## Strain along [001] under uniaxial stress needed for a chosen density in Ba2HfPbO6 (P4/mmm)

For Ba2HfPbO6 (P4/mmm), I need the strain along [001] under uniaxial stress that brings the density to 8.254 g/cm³, within 0.010 g/cm³. The runs use r2SCAN in the unnamed plane-wave code. Runs are possible at -2.4, -1.2, 0, +1.2 and +2.4 % only.

The first run, at 0 %, gives 8.304 g/cm³.

So far the result is too high. I know that stretching a crystal usually lowers its density. That points to +2.4 %, and there I got 8.191 g/cm³.

From a straight line through the last two runs: about +1.1 %. Next run at +1.2 %, the closest I can use. Result: 8.248 g/cm³.

This result is within the tolerance, so no further runs are needed.